### Which of the crystals of space group Amm2 has the shear modulus we are after?

We are looking for a crystal with a shear modulus of 65.40 GPa, within 5.00 GPa, among 9 crystals of space group Amm2. The shear modulus of each candidate is calculated with PBEsol in VASP, one by one.

We can start from earlier results, which give the following values of mean nearest-neighbour distance for the candidates.

```
candidate	mean nearest-neighbour distance (Å)
Cd4TeSeS2	2.5818
Al3GaSb2As2	2.5301
Ta2Co5Ir	2.4864
Ni2Pd3PtSi3	2.3576
Nb2VCN2	2.1632
ZrHf3CN	2.2340
Al2In2BiAs3	2.5583
BaGeO3	1.9644
Mg2ZnCdSeS3	2.4282
```

Earlier results for crystals of space group Amm2 offer a useful guide: those with a larger mean nearest-neighbour distance mostly have a lower shear modulus.

1. Al2In2BiAs3 goes first, and its shear modulus comes out at 27.07 GPa.
2. The value lies below the target. A crystal with a smaller mean nearest-neighbour distance should help, so Mg2ZnCdSeS3 (2.4282 Å) is next, giving 19.71 GPa.
3. Mg2ZnCdSeS3 breaks the rule of thumb. Its result lies further from the target, which shows that the mean nearest-neighbour distance alone does not decide the outcome. Since the value falls short, we look for a smaller mean nearest-neighbour distance and choose ZrHf3CN, with 2.2340 Å. Its result is 106.41 GPa.
4. The linear estimate from the last two results is a mean nearest-neighbour distance of about 2.3259 Å. That makes Ni2Pd3PtSi3, with 2.3576 Å, the nearest remaining match, and it gives 67.69 GPa.

So this is the crystal we set out to find, and it took four runs to get there.